Search among crystals of space group P3m1 that contain molybdenum for a wanted degree of spin polarisation near the Fermi level

The question was which of 8 crystals of space group P3m1 that contain molybdenum would give a degree of spin polarisation near the Fermi level of 18.5 %, with a tolerance of 0.7 %. Candidates were calculated one after the other with PBEsol in GPAW 26.7.0. For all candidates, the mean atomic mass was available in advance, as listed in the following table.

| candidate | mean atomic mass (u) |
|---|---|
| Co2RhMo | 79.18 |
| Ti4MoAs4C | 59.91 |
| Co3Ru2Mo | 79.15 |
| MnMoSeS | 65.48 |
| CoIrMo2 | 110.76 |
| MnCoMo2Ge2 | 75.17 |
| CrW3MoN5 | 76.95 |
| MnMoAsP | 64.20 |

Earlier results for crystals of space group P3m1 that contain molybdenum showed that those with a higher mean atomic mass mostly had a higher degree of spin polarisation near the Fermi level, and this guided the choice of candidates. The calculation for the first candidate, CoIrMo2, gave 19.3 %. That was too high, so a crystal with a lower mean atomic mass came next: Co2RhMo, whose mean atomic mass was 79.18 u. It gave 18.8 %. This was the crystal in question, found after two runs.